# Locating a crystal with a set volume per atom among crystals of three elements

Of 12 crystals of three elements, which reaches a volume per atom of 18.77 Å³, within 0.40 Å³? Calculations with PBE+U in VASP 6.6.1 answer this, one candidate at a time. The following table gives the known mean atomic mass of each candidate.

```
candidate                  mean atomic mass (u)
V4TlO8 (P1)                                41.2
NdMnO3 (Pnma)                              49.4
MnTl4O4 (P-1)                             104.1
BaTaO3 (cubic perovskite)                  73.3
GdNiSn (Pnma)                             111.6
EuPd4C4 (P4_2/nmc)                         69.5
Ni2Si2O7 (C2/m)                            26.0
Cr5TlO8 (Pmna)                             42.3
CoHgF5 (P2_1/c)                            50.6
CsNi2F6 (Fd-3m)                            40.5
EuCdPt (Pnma)                             153.2
SrNi3O4 (R-3c)                             41.0
```

Earlier results for crystals of three elements show that a higher mean atomic mass mostly goes with a larger volume per atom. This guides the choice of candidates. For EuCdPt, the first candidate, the volume per atom is 24.34 Å³. Too high. Next is a crystal with a lower mean atomic mass: MnTl4O4, at 104.1 u. It gives 20.34 Å³. Following a linear estimate, the target should lie at a mean atomic mass of about 84.8 u. No remaining crystal is closer to this than BaTaO3, at 73.3 u. Its result is 13.98 Å³. The three runs ended without a result for 18.77 Å³. No untried candidate has a mean atomic mass between 73.3 u and 104.1 u, the range in which the results and the search rule place the wanted crystal. The closest was MnTl4O4, with 20.34 Å³.